# A target mean nearest-neighbour distance among crystals that contain molybdenum

This search looks for a mean nearest-neighbour distance of 2.21 Å, within 0.03 Å, among 8 crystals that contain molybdenum. Each candidate is calculated in turn with PET-OMAD-S in UPET 0.3.1.

We list the candidates together with their known mean atomic masses.

```
candidate,mean atomic mass (u)
WMo2 (I4/mmm),125
WMoO6 (P4/nmm),47
Ti2Nb2MoN5 (Cm),45
ZnMoO4 (P2/c),38
Ag2Mo3 (C2/m),101
MoS3 (ReO3 type),48
Ta3NbWMo3 (Cmm2),138
Ag2MoO4 (spinel),54
```

Earlier results for crystals that contain molybdenum show that a higher mean atomic mass mostly goes with a larger mean nearest-neighbour distance. This trend guides the choice of candidates.

Our first candidate, ZnMoO4, yields 1.86 Å.

The value lies below the target, so we move to a higher mean atomic mass. Ag2Mo3 has 101 u and gives 2.60 Å.

The value lies above the target, so we move to a lower mean atomic mass. Ag2MoO4 has 54 u and gives 1.97 Å.

A total of three runs did not yield the wanted crystal. The search rule, together with these results, points to a mean atomic mass between 54 u and 101 u. None of the untried candidates has a mean atomic mass within these bounds. The result closest to the target was that of Ag2MoO4, at 1.97 Å.